The task is to identify, among 15 crystals of two elements, a crystal whose density equals 14.5 g/cm³ within 0.5 g/cm³. Calculations are performed with MACE-MPA-0 in MACE for one candidate at a time. The table below gives the known mean atomic mass of all candidates.

```
candidate   structure  mean atomic mass (u)
MnFe3            Pmma                 55.62
Ge7C             Amm2                 65.05
YSi2           P6/mmm                 48.36
Fe2Pt          I4/mmm                102.26
In3Cu            Immm                102.00
Ta7Co6           R-3m                124.63
VPd3       Cu3Au type                 92.55
TcW3            Pm-3n                162.13
SiGe             Iba2                 50.36
Ni3Pt5           Cmm2                143.93
MgF2         P4_2/mnm                 20.77
CuMo             R-3m                 79.75
Ni5S8            C2/m                 42.30
Cu2Pt          P2_1/m                107.39
HfSi2        fluorite                 78.22
```

For crystals of two elements, earlier results indicate that a higher mean atomic mass mostly comes with a higher density, so the next candidate is picked accordingly. The calculation for MgF2, the first candidate, yields 3.0 g/cm³. Because the last result is too low, we move to Cu2Pt, whose mean atomic mass of 107.39 u is higher. The calculation yields 13.3 g/cm³. By a straight line through the last two results, the target lies near a mean atomic mass of 117.48 u. Ta7Co6 comes closest among the rest (124.63 u) and gives 14.4 g/cm³. Since the value falls inside the tolerance, the search ends here with this crystal as the one sought.